## Selection of a crystal with a given minimum direct gap from films with (110) faces

Among 9 films with (110) faces, a crystal with a minimum direct gap of 2.1 eV (tolerance 0.2 eV) is sought. Each candidate is calculated separately with PBEsol in the unnamed plane-wave code.

Table: mean nearest-neighbour distance of each candidate, taken from earlier calculations.

```
candidate      crystal structure    film  mean nearest-neighbour distance (Å)
ZnTe(110)            zinc blende  15.0 Å                               2.5991
Ba2YNbO6(110)              Fm-3m   6.0 Å                               2.1013
BeSnP2(110)                I-42d   9.5 Å                               2.2321
LiF(110)               rock salt  21.3 Å                               1.9678
La2SeNF(110)                C2/m  15.1 Å                               2.4448
In2GeTe(110)               I-42d   6.8 Å                               2.7021
InAs(110)            zinc blende  19.4 Å                               2.6247
Cs2SiF6(110)               Fm-3m   6.3 Å                               1.9896
Mg2As2O7(110)               C2/m  15.3 Å                               1.7516
```

Among films with (110) faces, a larger mean nearest-neighbour distance has mostly gone with a smaller minimum direct gap in earlier results. The next candidate is chosen on this basis.

Candidate 1: LiF(110). Calculated minimum direct gap: 6.2 eV.

Since the value exceeds the target, the search moves to a larger mean nearest-neighbour distance. InAs(110), at 2.6247 Å, gives 0.3 eV.

Linear estimate: target at mean nearest-neighbour distance ≈ 2.4243 Å. Nearest remaining candidate: La2SeNF(110), mean nearest-neighbour distance 2.4448 Å. Result: 2.2 eV.

This is the crystal that was looked for. No further candidates are examined.